**Finding a crystal with a set minimum direct gap among crystals that contain molybdenum**

To find which of 12 crystals that contain molybdenum reaches a minimum direct gap of 1.19 eV within 0.02 eV, we ran PBE+D3(BJ) calculations in VASP, one candidate at a time.

The table below lists the formation energy of each candidate, taken from earlier calculations.

| candidate | structure | formation energy (eV/atom) |
|---|---|---|
| WMoTeS3 | Pmn2_1 | −0.7533 |
| Mo2TeSe2S | P-3m1 | −0.6225 |
| W3MoSe2S6 | Imm2 | −0.8619 |
| W3MoTe2Se6 | P3m1 | −0.4424 |
| Mo2TeSe3 | P-3m1 | −0.5569 |
| WMo3Se2S6 | P-6m2 | −0.8850 |
| Mo4Se7S | Pm | −0.7175 |
| Mo4Te2Se3S3 | P3m1 | −0.6565 |
| Mo2SeS3 | Pmm2 | −0.9214 |
| WMoS4 | Pmmn | −0.9796 |
| Mo3Te2S4 | Cm | −0.7363 |
| Mo3Se5S | Cm | −0.7325 |

Earlier results for crystals that contain molybdenum showed that those with a higher formation energy mostly have a smaller minimum direct gap. This guided the choice of candidates.

For WMo3Se2S6, the first candidate, the result was 0.87 eV.

Since the result was too low, we chose WMoS4, with a lower formation energy (−0.9796 eV/atom). Its result was 1.44 eV.

A straight line through the last two results put the target at a formation energy of about −0.9381 eV/atom. The nearest remaining candidate was Mo2SeS3 (−0.9214 eV/atom), which gave 1.18 eV.

This was the crystal we were looking for, so the search ended after three runs.